### Setting the density of ScN (rock salt) by biaxial strain in the (001) plane

This memo records a search for the biaxial strain in the (001) plane at which ScN (rock salt) has a density of 4.189 g/cm³, within 0.010 g/cm³, using PBE in GPAW. Calculations can be carried out for -1, 0, +1 and +2 % only, and at no other setting.

At 0 %, the first result is 4.280 g/cm³. Status: too high. Because stretching a crystal usually lowers its density, the search moves to +1 %, which yields 4.218 g/cm³. Continuing in the same direction, the run at +2 % gives 4.156 g/cm³. The results for the adjacent settings +1 % and +2 % enclose 4.189 g/cm³, yet each lies outside the tolerance. The closest result belongs to +1 % and amounts to 4.218 g/cm³. Joining the two results by a straight line gives an estimate of about +1.5 % for the target.

The table below lists every run described above, in order of execution.

\begin{tabular}{lr}
\hline
strain (\%) & density (g/cm³) \\
\hline
0 & 4.280 \\
1 & 4.218 \\
2 & 4.156 \\
\hline
\end{tabular}